How to set the strain along [100] under uniaxial stress so that Pb2O3 (P2_1/c) reaches a chosen volume per atom

At what strain along [100] under uniaxial stress does Pb2O3 (P2_1/c) reach a volume per atom of 15.610 Å³, to within 0.010 Å³? Calculations with PBEsol in GPAW can settle this. Only the following settings are available for the runs: 0, +1.2, +2.4 and +3.6 %.

I started at 0 %, which gives 15.353 Å³.

The value so far is too low. Since stretching a crystal usually gives it more volume, the next setting to try is +1.2 %, and that gives 15.440 Å³.

Drawing a straight line through the last two points puts the target near +3.5 %. The closest setting I can use is +3.6 %, and it gives 15.617 Å³.

That is within the tolerance, so the search stops here.

All of the runs discussed so far, in the sequence they were performed:

| strain (%) | volume per atom (Å³) |
|---|---|
| 0 | 15.353 |
| 1.2 | 15.440 |
| 3.6 | 15.617 |